**Tuning the band gap of ScZnAlC2 (P-4m2) by varying the pressure**

At what pressure does the band gap of ScZnAlC2 (P-4m2) reach 0.31 eV, to within 0.01 eV? We answer this with calculations using PBEsol in SIESTA. Calculations are possible at 0, 4, 8 and 12 GPa, but not at any setting in between.

At 8 GPa, the first calculation gives 0.35 eV.

That value is too high, but a single run does not show in which direction to move. A second run at 0 GPa gives 0.44 eV.

A linear estimate from the last two runs puts the target at about 11.6 GPa. The nearest setting we can use is 12 GPa, giving 0.31 eV.

The target of 0.31 eV is met within the tolerance, and the search ends here.